**Finding the pressure at which Hf2SiGeO8 (I-4) reaches a target minimum direct gap**

At which pressure does the minimum direct gap of Hf2SiGeO8 (I-4) come to 4.595 eV, within 0.010 eV? This was determined from LDA calculations in SIESTA 5.4.2. Prior to these calculations, all structures were relaxed with PBEsol. Only the settings 0, 3, 6 and 12 GPa are accessible in the present set of runs.

Our initial setting of 6 GPa gives 4.648 eV. This is too high. Since one run does not show which direction to take, a second run was made at 3 GPa, giving 4.592 eV. No further settings were tried, as this value falls within the tolerance. The search thus required two runs.